Task: find the biaxial strain in the (001) plane at which the Drude plasma energy of MgAg (CsCl type) reaches 8.515 eV, within 0.005 eV. Calculations use PBE+D3(BJ) in VASP 6.6.1. The available settings are limited to 0, +1.5, +3 and +4.5 %, and no runs are possible in between.

Run 1 at 0 %: 8.574 eV. With +3 %, the next run gives 8.517 eV. This follows from the first run, which used the outermost setting and returned a value that was too high, so only one side of the range was left to search. The search ends here, since the result is close enough to the target. Total: two runs.